This search concerns Bi2Se (P-3m1). We want its density to come to 8.475 g/cm³, within 0.010 g/cm³, by choosing the biaxial strain in the (10-10) plane. Each setting is calculated with PET-MAD-S 1.6 in UPET. Only a fixed set of settings is available. These are 0, +1, +2 and +3 %.

The first run is at +3 %. It gives 8.372 g/cm³. Our value is too low. It is known that stretching a crystal usually lowers its density. This points to +2 % as the next setting. With +2 %, the value is 8.472 g/cm³. This value is close enough to the target. No further runs are needed.